Selecting from crystals of two elements by static permittivity

Here we search 14 crystals of two elements for a static permittivity of 18.3 within 0.5. We run PBE+D3(BJ) calculations in Quantum ESPRESSO, one candidate after the other. The following table gives the minimum direct gap for each candidate, as obtained in earlier calculations.

```json
[
  {"candidate": "AlF3 (ReO3 type)", "minimum direct gap (eV)": 8.5},
  {"candidate": "CdF2 (fluorite)", "minimum direct gap (eV)": 3.5},
  {"candidate": "BaCl2 (CdI2 type)", "minimum direct gap (eV)": 5.1},
  {"candidate": "SnO2 (CdI2 type)", "minimum direct gap (eV)": 1.8},
  {"candidate": "PbI2 (CdI2 type)", "minimum direct gap (eV)": 2.2},
  {"candidate": "CdI2 (P6_3mc)", "minimum direct gap (eV)": 2.3},
  {"candidate": "CsBr (rock salt)", "minimum direct gap (eV)": 4.4},
  {"candidate": "BeBr2 (Ibam)", "minimum direct gap (eV)": 5.5},
  {"candidate": "CsI (rock salt)", "minimum direct gap (eV)": 4.0},
  {"candidate": "CaF2 (fluorite)", "minimum direct gap (eV)": 7.5},
  {"candidate": "Rb2S (antifluorite)", "minimum direct gap (eV)": 2.5},
  {"candidate": "SbI3 (P-31m)", "minimum direct gap (eV)": 1.7},
  {"candidate": "AlN (zinc blende)", "minimum direct gap (eV)": 4.1},
  {"candidate": "CaBr2 (CdI2 type)", "minimum direct gap (eV)": 4.7}
]
```

Among crystals of two elements, a larger minimum direct gap has mostly gone with a lower static permittivity in earlier results. This tells us where to look first.

The search starts at BeBr2, and the static permittivity we obtain is 4.1. That is too low, so we turn to a crystal with a smaller minimum direct gap: SbI3, with 1.7 eV. It gives 18.1. This crystal meets the target of 18.3 within the tolerance, so it is the one we were looking for. The search took two runs.